**Screening crystals of space group I4/mcm for a target shear modulus**

This entry searches 9 crystals of space group I4/mcm for one with a shear modulus of 35 GPa, within 2 GPa. Each candidate is calculated in turn with MACE-MPA-0 in MACE. For each candidate, the mean nearest-neighbour distance is known from earlier calculations:

```
candidate  mean nearest-neighbour distance (Å)
SrSbNO2                                 2.1759
La3In4I                                 3.0989
Ba3AlO5                                 2.2171
Th2AlH4                                 2.2351
NiMo2                                   2.4807
Mg2Ni                                   2.6542
CuIr2                                   2.4210
CsInS2                                  2.7864
Sr3TiO5                                 2.1652
```

In earlier results for crystals of space group I4/mcm, the ones with a larger mean nearest-neighbour distance mostly had a lower shear modulus. This serves as a guide for the search.

First up is Ba3AlO5, with a result of 17 GPa. Since the result is below the target, a crystal with a smaller mean nearest-neighbour distance comes next. Sr3TiO5, at 2.1652 Å, gives 37 GPa. So this is the crystal in question, and the search stops after two runs.